Among 16 crystals of four elements, we look for a maximum zone-centre phonon frequency without LO shift of 587 cm⁻¹ within 50 cm⁻¹, running PET-MAD-S 1.6+D3(BJ) calculations in UPET for one candidate at a time. For each candidate, the volume per atom is already known from earlier calculations:

| candidate | volume per atom (Å³) |
|---|---|
| ScBi2SbTe6 (R3m) | 33.00 |
| Al2GaP2N (P3m1) | 16.68 |
| InB5PN5 (Cm) | 12.64 |
| B8AsPN6 (Pmm2) | 11.05 |
| KAl2TlF8 (Cmmm) | 13.15 |
| ZrHf3Se7S (Cm) | 24.92 |
| GaB5Sb3N3 (C2) | 18.15 |
| CdHgSeS (P3m1) | 27.05 |
| Al2InAsP2 (P3m1) | 22.67 |
| WMoTeS3 (P3m1) | 19.53 |
| ZnHgSeS (R3m) | 23.88 |
| Sb4Te3Se2S (Cm) | 29.55 |
| Al2In2BAs5 (Cm) | 22.42 |
| ZnSiPbSe4 (I-4) | 28.48 |
| InB7P4N4 (Pmm2) | 12.77 |
| As4Se3SI4 (Pm) | 28.71 |

The search relies on earlier results for crystals of four elements, in which a larger volume per atom mostly comes with a lower maximum zone-centre phonon frequency without LO shift.

1. First we calculate ZnHgSeS and obtain 275 cm⁻¹.
2. Too low. We therefore turn to GaB5Sb3N3, whose volume per atom is smaller at 18.15 Å³, and obtain 1335 cm⁻¹.
3. The linear estimate through the last two points is a volume per atom of 22.19 Å³. The nearest candidate still open is Al2In2BAs5, with 22.42 Å³. The result is 583 cm⁻¹.

This is the crystal in question, and the search ends after three runs.